Among 13 crystals of three elements, we look for a band gap of 1.08 eV, within 0.06 eV. Calculations with B3PW91 in PySCF 2.15.1 test the candidates one after another. Before these calculations, the crystal structures had been relaxed with another method, PBE.

We already have the mean atomic mass for all candidates:

| candidate | structure | mean atomic mass (u) |
|---|---|---|
| InCuTe2 | P3m1 | 108 |
| LiZnAs | half-Heusler | 49 |
| Cd3Te2Se | P3m1 | 112 |
| Cd2TeSe | R3m | 108 |
| Pb4Te3S | Pm-3m | 155 |
| SnPbTe2 | R-3m | 145 |
| GaIn2P3 | P3m1 | 65 |
| SiSnC2 | P3m1 | 43 |
| Sc2GeSe4 | I-4m2 | 68 |
| Al2AsP | P3m1 | 40 |
| In4SbP3 | P-43m | 84 |
| Sc2GeS4 | I-4m2 | 42 |
| GaInP2 | P3m1 | 62 |

We can use a trend here. Earlier results for crystals of three elements show that the band gap is mostly smaller where the mean atomic mass is higher. This points to the next candidate.

Candidate one is Al2AsP. Its calculated band gap is 2.83 eV. Too high. We move to a higher mean atomic mass and pick Pb4Te3S (155 u). The result is 1.02 eV. That is close enough to 1.08 eV. The search ends after two runs.